We want the share of S replaced by Se that brings the lattice parameter b of MgCdS2 (P3m1) to 4.080 Å, allowing 0.009 Å either way. Calculations with PBEsol in the unnamed plane-wave code settle this. We can only run the calculation at 0, 25, 50, 75 and 100 %.

To begin with, we calculate at 25 % and get 4.124 Å. Too high so far. Since one run gives no direction, we add a run at 50 % and get 4.170 Å. From a straight line through the two latest points, the target should lie near 1 %. At 0 %, the nearest available setting, we get 4.075 Å. We have our answer: 0 %, with a result of 4.075 Å. That took three runs.